Sought is the pressure at which CoSe (NiAs type) has a lattice parameter a of 3.5565 Å, within 0.0030 Å. Calculations with PBE in GPAW are used. Results can be obtained at 0, 1.5, 3 and 6 GPa and at no intermediate or additional settings.

The first run, at 0 GPa, gives 3.6070 Å. It is known that pressure usually shortens the lattice parameters. With the current value too high, 1.5 GPa was therefore chosen next, and 3.5936 Å was obtained. Linear estimation from the last two runs gives about 5.7 GPa. The run is made at 6 GPa, the closest available, with the result 3.5570 Å. Since the target is reached within the tolerance, the search is complete.

All runs described above are listed below in the order in which they were made.

| pressure (GPa) | a (Å) |
|---|---|
| 0 | 3.6070 |
| 1.5 | 3.5936 |
| 6 | 3.5570 |